A crystal with an elastic constant C44 of 49.4 GPa, within 3.0 GPa, was sought among 12 crystals that contain phosphorus. The elastic constant C44 was calculated for one candidate after another with PET-MAD-S 1.6 in UPET. From earlier calculations, the following values of volume per atom are available for the candidates:

```
candidate	structure	volume per atom (Å³)
ZrHf2PC	R3m	17.3
Lu4Sb3P	Pm-3m	25.8
BaSrMg4P4	P-3m1	24.2
SrMg2P2	P-3m1	23.2
AlB3AsP3	P3m1	14.1
NaHgP	P6_3mc	25.4
InBPN	R3m	13.8
AlB2PN2	I-4m2	9.4
AlGa3Sb2P2	P3m1	24.5
Sr2ZnP2	I4/mmm	29.5
In4Sb2PN	R3m	27.1
Al3B3Sb5P	P3m1	22.0
```

The candidates were chosen with the help of earlier results for crystals that contain phosphorus, in which a larger volume per atom mostly goes together with a lower elastic constant C44.

The search was started with In4Sb2PN, which gave 19.1 GPa.

Too low, so the search moved to a smaller volume per atom, choosing SrMg2P2 at 23.2 Å³. It gave 47.8 GPa.

With this value the target of 49.4 GPa is reached within the tolerance, and this crystal was taken as the answer after two runs.